# Se (P3_221): finding the share of Se replaced by Te that gives the wanted gap between filled and empty levels

Goal: a gap between filled and empty levels of 0.330 eV for Se (P3_221), within 0.010 eV, by adjusting the share of Se replaced by Te. Calculations: PBE+D3(BJ), VASP 6.6.1. Runs are possible at 0, 1.85, 3.7 and 5.56 % and at no other settings.

I began with 5.56 % and got 0.243 eV. The next run uses 3.7 % and gives 0.324 eV. I chose it because the first run, made at the extreme setting, gave a result that was too low, so only settings on one side were left. That is within the tolerance, so the search ends here.